This search looks for the biaxial strain in the (0001) plane that brings the density of Hf3CN2 (P6_322) to 13.29 g/cm³, within 0.03 g/cm³, using r2SCAN in VASP 6.6.1. We can run at 0, +0.8, +1.6 and +2.4 %, nothing in between.

First run at 0 % gives 13.46 g/cm³. Stretching a crystal usually lowers its density. With the current value too high, that points to +0.8 %, which gives 13.28 g/cm³. This is within the tolerance, so the search ends.